Target: a Debye temperature of 247.6 K, within 20.0 K, among 15 crystals that contain oxygen. Candidates are computed one by one using SevenNet-l3i5 in SevenNet 0.13.0.

Listed below is the mean atomic mass of each candidate, already known:

```
candidate       structure  mean atomic mass (u)
NaSr2AuO4          P4/mmm                  57.4
YNbO4                P2/c                  41.0
LiHfTiBiO6             R3                  53.8
SiGe2SnO8            Pmmm                  35.0
HfSi2Ge2Sn3O16         C2                  41.3
LaScNb2O8              C2                  41.5
Sc2AsPO8            I-4m2                  27.0
TaIrO4               Cmmm                  72.9
Ca3PbO              Pm-3m                  68.7
Ba2Sr2P2O          I4/mmm                  75.4
LaGaAu2O4            C2/m                  83.3
ZrHfTiGeO8             P2                  43.2
KLaZr2O6             Pmm2                  45.6
Ca2TiVO6           P4/mmm                  27.5
CaNb2PbO6          P4/mmm                  52.9
```

Following earlier results for crystals that contain oxygen, in which a higher mean atomic mass mostly came with a lower Debye temperature, the choice is made accordingly. For NaSr2AuO4, the first candidate, the result is 336.2 K. Too high. Next is Ca3PbO, with the higher mean atomic mass of 68.7 u, giving 302.0 K. Since the value is too high, we pick Ba2Sr2P2O with its higher mean atomic mass (75.4 u) and obtain 247.4 K. This lies close enough to the target of 247.6 K, which makes this crystal the answer.